# Selection from crystals that contain aluminium by effective electron mass

It was to be found which of 13 crystals that contain aluminium reaches an effective electron mass of 1.6 mₑ, within 0.1 mₑ. For this, the candidates were calculated one at a time with PBE, using Quantum ESPRESSO.

For each candidate the band gap was known beforehand from earlier calculations, as shown in the following table.

```
candidate    structure  band gap (eV)
AlGa2In2N5        C222          0.666
Al3GaInN5          R3m          1.193
Sc3AlO6             Cm          3.738
Al2CuAgS4          I-4          1.558
AlCuSiSe4          I-4          1.656
Al5B2As5P2         R3m          0.390
AlGaCu2O4         Pnnm          1.315
Al3BiO6             R3          2.707
Sr2AlIn3S8          Pm          2.389
AlGa4In3O12         R3          1.907
HfAl2PbO6         Imm2          3.115
Mg3Al2N4          C2/c          2.689
Al4GaN5           C2/m          3.228
```

For crystals that contain aluminium, a larger band gap has been found in earlier results to go mostly with a larger effective electron mass. The choice was guided by this.

1. For AlCuSiSe4, the first candidate, the effective electron mass came out as 0.2 mₑ.
2. Too low, so the search moved to a larger band gap, choosing Sc3AlO6 at 3.738 eV. It gave 1.6 mₑ.

This crystal is therefore the one that was looked for, and the search was ended there.